We look for the thickness of a film with (001) faces that brings the density of states near the Fermi level of WMoSi4 (I4_1/amd) to 1.1 states/eV per atom, allowing a tolerance of 0.1 states/eV per atom. The calculations use PBE in CP2K. The crystal structures had been relaxed beforehand with a different method, PBEsol. Since calculations could be done at 3.9, 7.8, 11.7 and 15.6 Å only, the question must be answered among these values.

The search opens with a run at 15.6 Å, which gives 0.3 states/eV per atom. Too low at the outermost setting: the remaining candidates all lie on one side. Moving to 11.7 Å, we obtain 0.4 states/eV per atom.

That was in the right direction but fell short, so the next run is at 3.9 Å, further along, which gives 1.1 states/eV per atom. That is close enough to 1.1 states/eV per atom, and the search stops after three runs.

The complete sequence of runs is set out in the following table.

```
thickness (Å)  DOS within 0.2 eV of the Fermi level (states/eV per atom)
15.6                                                                 0.3
11.7                                                                 0.4
3.9                                                                  1.1
```